Search among 11 crystals of space group I-42m for a mean nearest-neighbour distance of 2.43 Å, within 0.02 Å. Each candidate is calculated separately with LDA, using GPAW.

Known in advance for every candidate: the mean atomic mass.

| candidate | mean atomic mass (u) |
|---|---|
| KLaNb2O6 | 45.98 |
| NaAg2SbS4 | 61.09 |
| Zn2SiO4 | 31.83 |
| CaTi2PbO6 | 43.90 |
| KYNb2O6 | 40.98 |
| YScAl2O6 | 28.38 |
| ZnCu2SiTe4 | 91.37 |
| KScNb2O6 | 36.59 |
| Ga4GeSb2Se | 84.25 |
| CdCu2SnSe4 | 84.26 |
| InB3P4 | 33.89 |

In earlier results for crystals of space group I-42m, the mean atomic mass and the mean nearest-neighbour distance mostly rise together: a higher mean atomic mass, a larger mean nearest-neighbour distance. This trend guides the search among the candidates.

We start with CaTi2PbO6. The result is 2.05 Å. The value is below the target. The next candidate, Ga4GeSb2Se, has a higher mean atomic mass of 84.25 u and yields 2.49 Å. Too high, so a lower mean atomic mass is chosen: NaAg2SbS4, at 61.09 u. Result: 2.43 Å. The result is within the tolerance, so this is the crystal that was looked for.